**Tuning the lattice parameter a of Au (bcc) by share of Au replaced by Na**

Aim of this experiment: find the share of Au replaced by Na that brings the lattice parameter a of Au (bcc) to 3.3538 Å (tolerance 0.0200 Å). Method: PBE, as implemented in VASP 6.6.1. For this question, only the settings 0, 25, 50, 75 and 100 % are open to us in the runs.

We begin with 50 %, which yields 3.5179 Å. The value is above the target. A single run does not show the direction, so we try 75 % next and obtain 3.6735 Å. From a linear estimate through the two most recent runs, the target should lie at about 24 %. The next run is at 25 %, the nearest available setting, and gives 3.3522 Å. That is close enough to the target, and no further run is needed.